# Biaxial strain in the (100) plane as a means of setting the minimum direct gap of ScAl2InN4 (Pm)

For ScAl2InN4 (Pm), we seek the biaxial strain in the (100) plane that brings the minimum direct gap to 2.207 eV, allowing a deviation of 0.002 eV. The values come from VASP 6.6.1 calculations with PBEsol. Calculations are available at 0, +0.5, +1 and +1.5 % and at no other settings.

Starting at +1.5 % gives a value of 2.083 eV. The first run was placed at one end of the range of settings, and its result came out too low. Only settings on one side are left to try, so the search moves to +1 %, which gives 2.178 eV.

The last step went in the right direction but not far enough, so the next run goes further, to +0.5 %. It gives 2.206 eV. With this result inside the tolerance, the search stops here, having taken three runs.